## Which strain along [001] under uniaxial stress gives the wanted density for ZrTiPb2O6 (I4mm)

At which strain along [001] under uniaxial stress does the density of ZrTiPb2O6 (I4mm) equal 7.521 g/cm³, within 0.005 g/cm³? Calculations with PBE in CP2K 2026.2 settle it. Settings are fixed in advance. They are 0, +0.8, +1.6 and +2.4 %, and runs are possible at these only.

At 0 %, the first calculation gives 7.623 g/cm³.

So far the result is too high. Since stretching a crystal usually lowers its density, the search moves to +1.6 %. That run gives 7.556 g/cm³.

The last two runs suggest, on a straight line, a setting of about +2.44 %. The nearest available one is +2.4 %. At +2.4 %, the value is 7.522 g/cm³.

With 7.522 g/cm³ at +2.4 %, the target of 7.521 g/cm³ is reached. That took three runs.